## Finding the share of Se replaced by Br at which Pt3Se4S2 (P3m1) reaches a target density of states near the Fermi level

We look for the share of Se replaced by Br at which Pt3Se4S2 (P3m1) has a density of states near the Fermi level of 0.272 states/eV per atom. A difference of 0.007 states/eV per atom is allowed. The runs use PBE+D3(BJ) in GPAW. Only a fixed set of settings can be used. These are 0, 3.57, 6.25 and 25 %.

We begin with 0 % and obtain 0.221 states/eV per atom.

We started at an extreme setting. The value there is too low. This leaves settings on one side only. Next comes 3.57 %, with a result of 0.253 states/eV per atom.

A linear estimate puts the target at about 5.7 %. We choose the nearest setting, 6.25 %. The run gives 0.270 states/eV per atom.

This is close enough to 0.272 states/eV per atom. The search ends after three runs.